Which of 13 films with (100) faces has a surface energy of 0.998 J/m², within a tolerance of 0.060 J/m²? To answer this, the surface energy of individual candidates is calculated in turn with PET-OMAD-S in UPET. For each candidate, the mean nearest-neighbour distance has been determined in previous calculations, as summarised in the table below.

```
candidate,crystal structure,film,mean nearest-neighbour distance (Å)
ZrTiO4(100),C2/m,15.2 Å,1.9619
TiAl4Cu(100),P4/nmm,8.1 Å,2.5081
AlGa(100),C2/m,4.7 Å,2.8372
TiPtSiGe(100),Pmn2_1,7.3 Å,2.4557
LaSbTe(100),P4/nmm,8.8 Å,3.0568
Li2Bi2Se3S(100),Imm2,11.2 Å,2.6526
Nb2AsP(100),Pmm2,5.1 Å,2.4937
Rb2S3(100),Cmc2_1,7.4 Å,2.5474
Al3Sb2P(100),I-4m2,4.2 Å,2.4686
YSc2InN4(100),I-4m2,9.2 Å,2.2107
Si4GeC(100),Imm2,5.4 Å,2.1258
OsSbSe(100),P2_1/c,11.7 Å,2.4729
Ga3As2P(100),I-4m2,8.0 Å,2.3876
```

The choice of candidates draws on earlier results for films with (100) faces, which indicate that a larger mean nearest-neighbour distance mostly goes together with a lower surface energy. The search begins with Li2Bi2Se3S(100), for which the calculation gives 0.180 J/m². Since the result falls short of the target, the next candidate is chosen with a smaller mean nearest-neighbour distance. This is YSc2InN4(100), with a mean nearest-neighbour distance of 2.2107 Å, and its calculation yields 1.022 J/m². This crystal is therefore the one that was sought, and the search ends after two runs.